Matching a required Debye temperature within a set of crystals that contain gallium

The objective was a Debye temperature of 242 K, within 10 K, from one of 10 crystals that contain gallium. Candidates were calculated one after another in VASP with PBE. The table below gives the known mean atomic mass for every candidate.

```
candidate     structure  mean atomic mass (u)
AlGa2As2P         I-4m2                    58
GaInAsN      I2_12_12_1                    68
AlGaPN           P222_1                    35
AlGa2SbAs2         P3m1                    73
GaN           rock salt                    42
Al3GaP2N2            Pm                    30
ZnGa2Se4            I-4                    74
Al2Ga3InP6           Pm                    47
AlGa2InO6         P-3m1                    38
AlGaIn2AsP3          Cm                    62
```

Among crystals that contain gallium, earlier data showed mean atomic mass and Debye temperature mostly moving in opposite directions: a higher mean atomic mass usually meant a lower Debye temperature. Candidates were picked accordingly.

Run one was done for AlGa2SbAs2 and gave 301 K. The value was above the target. ZnGa2Se4 followed, with a higher mean atomic mass of 74 u, and yielded 247 K. The calculation for ZnGa2Se4 gave 247 K, which met the target of 242 K. In total, two runs were needed.